I search 8 crystals of space group Pm-3m that contain silicon for a formation energy of -0.526 eV/atom, within 0.010 eV/atom. Each candidate gets its own LDA calculation in VASP 6.6.1.

The mean atomic mass is known for all candidates, as listed below.

| candidate | mean atomic mass (u) |
|---|---|
| Mg8SiGe3 | 36.70 |
| Co3NiSi8 | 38.35 |
| NiRu3Si8 | 48.88 |
| Ti3NiSi8 | 35.58 |
| Mg8Si3Ge | 29.28 |
| CoRu3Si8 | 48.90 |
| Sc3AlSi | 37.99 |
| Co3RuSi8 | 41.88 |

I let earlier results for crystals of space group Pm-3m that contain silicon guide the choice. In those, the formation energy is mostly lower where the mean atomic mass is higher.

My first calculation is for Mg8Si3Ge and gives -0.211 eV/atom. That is too high, so I take a crystal with a higher mean atomic mass next: Co3RuSi8, whose mean atomic mass is 41.88 u. It gives -0.525 eV/atom. This meets the target -0.526 eV/atom within the tolerance, and the search ends with this crystal.